The task is to find, among 13 crystals that contain lanthanum, a crystal with a formation energy of -2.024 eV/atom, to within 0.100 eV/atom, calculating one candidate at a time with PBEsol in GPAW.

Here is the mean atomic mass for each candidate, known before we start:

| candidate | mean atomic mass (u) |
|---|---|
| LaVGe4 (F222) | 80 |
| LaScTiBiO6 (Pm) | 54 |
| La2NiBiO6 (P4/mmm) | 64 |
| La3TiAl2O9 (Cmmm) | 44 |
| LaAl2BiO6 (P4/mmm) | 50 |
| La2Al3Ga3Pt4 (P6/mmm) | 112 |
| LaMnCu2 (P4/mmm) | 80 |
| LaYN2 (P4/mmm) | 64 |
| La2In8Rh (P4/mmm) | 118 |
| LaIr3 (R-3m) | 179 |
| LaIrSi3 (I4mm) | 83 |
| La2VAlO6 (P4/mmm) | 45 |
| LaInTeS (R3m) | 103 |

We lean on earlier results for crystals that contain lanthanum here, which show that those with a higher mean atomic mass mostly also have a higher formation energy.

The first calculation is for La2Al3Ga3Pt4, and the result is -0.913 eV/atom. The result is too high, so a crystal with a lower mean atomic mass comes next: LaMnCu2, with a mean atomic mass of 80 u. It gives 0.158 eV/atom. That went the wrong way: LaMnCu2 takes us further from the target, which shows the mean atomic mass alone doesn't decide it. We keep going. We're above the target, so we pick La3TiAl2O9, whose mean atomic mass of 44 u is lower. That gives -3.315 eV/atom. A straight line through the last two results puts the target at a mean atomic mass of about 57 u. Among the candidates left, LaScTiBiO6 comes nearest with 54 u, and it gives -2.828 eV/atom. We're below the target, so we pick La2NiBiO6, whose mean atomic mass of 64 u is higher. That gives -1.957 eV/atom. With that result, close to -2.024 eV/atom, this crystal is the one the search was looking for.